A wanted formation energy among crystals that contain molybdenum

Question: which of 12 crystals that contain molybdenum reaches a formation energy of −0.742 eV/atom, within 0.040 eV/atom? I answer it one calculation at a time, with rev-vdW-DF2 in Quantum ESPRESSO 7.5. The mean atomic mass of each candidate is already known:

```
candidate           mean atomic mass (u)
MoPI (P6_3mc)                      84.61
HfMoTe2S2 (P-6m2)                  98.96
WMo3Te4Se3S (Pm)                  104.26
TaMoSeS3 (P3m1)                    75.34
TiMo3Se8 (Imm2)                    80.62
NbMoS4 (Cm)                        52.85
ReMoTe2Se2 (P-6m2)                115.88
Mo4TeSe4S3 (Pm)                    76.96
WMoSe4 (P-3m1)                     99.28
MoSn3Se6S2 (P3m1)                  82.50
ZrMoCl4 (P2/m)                     54.83
WMo3Te7Se (P3m1)                  120.32
```

For crystals that contain molybdenum, I know from earlier results that the formation energy is mostly higher when the mean atomic mass is higher. I pick candidates accordingly.

First candidate: ZrMoCl4. Result: −1.289 eV/atom. Too low a result was obtained, and the next candidate, MoPI, was picked for its higher mean atomic mass of 84.61 u. Its result is −0.119 eV/atom. Linear estimate: the target lies near a mean atomic mass of 68.75 u. The closest remaining candidate is TaMoSeS3 (75.34 u), which gives −1.025 eV/atom. A straight line through the last two results puts the target at a mean atomic mass of about 78.24 u. Of those left, Mo4TeSe4S3 comes nearest, at 76.96 u. It gives −0.740 eV/atom. This crystal meets the target. Done after four runs.